Among 14 films that contain sulfur, we look for one with an electron affinity of 3.18 eV, within 0.08 eV, calculating each candidate separately with PBEsol in VASP 6.6.1.

Earlier calculations give the band gap for every candidate, as shown in the table.

| candidate | crystal structure | film | band gap (eV) |
|---|---|---|---|
| AlAgSeS(010) | Cc | 8.2 Å | 1.81 |
| CdS(110) | zinc blende | 6.2 Å | 1.75 |
| K2HfSb2S6(10-10) | P-3 | 17.6 Å | 1.57 |
| ZnS(001) | P4_2/mnm | 3.8 Å | 3.30 |
| NaLaS2(110) | I4_1/amd | 4.1 Å | 2.90 |
| PdSeS(010) | P2_1/c | 5.8 Å | 0.53 |
| MgS(10-10) | wurtzite | 3.5 Å | 3.59 |
| Mg4TeS3(11-20) | P3m1 | 6.2 Å | 2.62 |
| CsAg3S2(100) | C2/m | 7.3 Å | 0.94 |
| KSbS2(001) | C2/c | 14.6 Å | 1.19 |
| GeS2(110) | I-42d | 5.9 Å | 1.96 |
| ZnGaPS(11-20) | R3m | 3.8 Å | 2.45 |
| Cd2HgTeS2(11-20) | P3m1 | 8.6 Å | 1.14 |
| BiSbTe2S(010) | Pm | 10.5 Å | 0.53 |

The choice here is guided by earlier results for films that contain sulfur: a larger band gap mostly comes with a smaller electron affinity.

The first candidate is GeS2(110), and its electron affinity comes out as 4.62 eV. Since the value is too high, we turn to MgS(10-10), with a larger band gap of 3.59 eV. The result is 2.81 eV. Next comes ZnS(001), whose band gap of 3.30 eV is closest to the linear estimate of 3.26 eV. Its result is 3.18 eV. With this result, the search has found its crystal after three runs.